Which of 11 crystals that contain cobalt has a transverse speed of sound of 1.8 km/s, within 0.1 km/s? To answer this, the transverse speed of sound is calculated with EAM in LAMMPS for one candidate after another.

The following table gives the volume per atom of the candidates, based on earlier calculations.

| candidate | volume per atom (Å³) |
|---|---|
| CoCu2Ag (C2/m) | 13.33 |
| Co5Pd (P-3m1) | 11.89 |
| CoCuAg (Imm2) | 13.68 |
| CoNi2Cu (R3m) | 11.17 |
| CoNiPd2 (Cmmm) | 13.16 |
| FeCo2Ni3 (P4mm) | 11.09 |
| Fe3CoNiPd (Amm2) | 12.12 |
| CoNi2Cu2 (R3m) | 11.31 |
| Fe3CoNiPd (Cm) | 12.13 |
| CoNi2PdPt (Pm) | 12.55 |
| Fe2Co2Pt (R3m) | 12.01 |

Since earlier results for crystals that contain cobalt mostly pair a larger volume per atom with a lower transverse speed of sound, the volume per atom of each candidate serves as a guide to its transverse speed of sound.

First, Fe2Co2Pt is calculated, giving 2.0 km/s. That is too high. A candidate with a larger volume per atom is needed, so CoNi2PdPt (12.55 Å³) comes next and gives 2.1 km/s. Against expectation, CoNi2PdPt lies further from the target. The volume per atom alone does not decide the outcome, so the search goes on. Since the value is too high, the next choice is CoNiPd2, with a larger volume per atom of 13.16 Å³. The result is 2.3 km/s. The result for CoNiPd2 moved away from the target, against the rule of thumb, so the volume per atom does not settle the matter on its own. The search continues. Since the value is too high, the next choice is CoCuAg, with a larger volume per atom of 13.68 Å³. The result is 1.8 km/s. This is the crystal the search was looking for.